## Finding the strain along [100] under uniaxial stress that gives AlGa2N3 (Cm) a target density

Runs with PBEsol in VASP 6.6.1 are to find the strain along [100] under uniaxial stress at which the density of AlGa2N3 (Cm) is 5.25 g/cm³, within 0.01 g/cm³. The settings are limited to -1.5, 0, +1.5 and +3 %.

At 0 % the result is 5.21 g/cm³. So far the value is too low. It is known that stretching a crystal usually lowers its density, so the next run uses -1.5 % and gives 5.25 g/cm³. That meets the target of 5.25 g/cm³ within tolerance after two runs. Search complete.